The aim was to find the strain along [11-20] under uniaxial stress for which the density of CdPbSe2 (P6_3mc) equals 6.76 g/cm³ to within 0.01 g/cm³. To this end, PBEsol calculations were run with VASP. The accessible settings are restricted to -4.5, -3, -1.5 and 0 %, and no runs are possible at any other value.

The starting point was 0 %, for which 6.73 g/cm³ was found.

A value that is too low has been obtained up to this point. Since stretching a crystal usually lowers its density, the setting -1.5 % is selected next, and the result is 6.76 g/cm³.

The tolerance is met, and the search is concluded with two runs in total.